## Finding the biaxial strain in the (0001) plane that gives AlGa3O6 (R3) a chosen mean nearest-neighbour distance

We want to find the biaxial strain in the (0001) plane at which AlGa3O6 (R3) has a mean nearest-neighbour distance of 1.9713 Å, give or take 0.0020 Å. To get there we run GFN1-xTB calculations in tblite 0.8.0. The list of possible settings is short: 0, +1.5, +3 and +4.5 %. Nothing outside that list can be run.

Starting at 0 %, we get 1.9305 Å. Here the physics tells us where to go: stretching a crystal usually moves its atoms apart. Our value is too low, so we step to +3 % and get 1.9584 Å. Putting a straight line through the last two results puts the target at roughly +4.4 %. The closest setting is +4.5 %, and there we get 1.9725 Å. That is within the tolerance, and the search stops after three runs.